# Setting the in-plane stress of NbFeO4 (Cmmm) by means of biaxial strain in the (001) plane

Runs with PBEsol in Quantum ESPRESSO are used to find the biaxial strain in the (001) plane at which NbFeO4 (Cmmm) reaches an in-plane stress of -3.5 GPa. A deviation of up to 0.7 GPa is accepted. Calculations are available only at -2, -1, +1 and +2 %.

The first run is at -2 %. It gives -7.0 GPa. A result that is too low calls for a change of setting. The change is chosen because more stretching needs more tensile stress. +1 % is taken next. It yields 3.2 GPa. The straight line through the last two points gives -1.0 %. The nearest possible setting is -1 %. There the value is -3.4 GPa. The result matches the target of -3.5 GPa within the tolerance. No further run is needed.

The table below lists all runs described above, in the order in which they were made.

```
strain (%)  in-plane stress (GPa)
-2                           -7.0
1                             3.2
-1                           -3.4
```